BN (P6_3/mmc): setting the band gap by pressure

Target: a band gap of 3.019 eV ± 0.010 eV for BN (P6_3/mmc), by adjusting the pressure. Calculations: LDA, SIESTA. Only the settings 0, 1, 2 and 3 GPa are available for runs.

At 0 GPa, the calculation gives 3.124 eV. 2 GPa is tried next and gives 2.925 eV. It was the only direction left, because the first run used an extreme setting and its value was too high. A straight line through the last two runs reaches the target at about 1.1 GPa. The nearest available setting is 1 GPa, which gives 3.015 eV. This matches the target of 3.019 eV within tolerance. The search stops after three runs.